Among 9 crystals that contain sodium, a crystal with an effective electron mass of 0.420 mₑ, within 0.040 mₑ, is sought. Calculations with PBEsol in GPAW 26.7.0 are carried out for one candidate after another. All calculations were performed on structures previously relaxed with PBE.

Earlier calculations provide the minimum direct gap of every candidate. The values are shown below.

| candidate | structure | minimum direct gap (eV) |
|---|---|---|
| NaLiTaNbO6 | R3 | 3.190 |
| Na3Li2Cl5 | C2/m | 5.125 |
| NaGaP2S7 | C2 | 1.948 |
| KNaNbSbO6 | F-43m | 2.261 |
| NaLiNb2O6 | R3 | 3.215 |
| Na3BiSbCl9 | P3m1 | 2.679 |
| Na2SeO | P31m | 1.116 |
| Ba2NaLiAs2 | P-62m | 0.629 |
| NaLi2ZrCuSe4 | P-42m | 2.283 |

A trend known from earlier results for crystals that contain sodium was used: a larger minimum direct gap mostly goes with a larger effective electron mass. The calculation for the first candidate, NaLiTaNbO6, yields 1.358 mₑ. With the result too high, Ba2NaLiAs2 is taken next, as its minimum direct gap of 0.629 eV is smaller. It gives 0.179 mₑ. A straight line through the last two results puts the target at a minimum direct gap of about 1.152 eV. Of the remaining candidates, Na2SeO comes closest with 1.116 eV, and it gives 0.407 mₑ. The target 0.420 mₑ is thereby met, so this crystal was taken as the one looked for.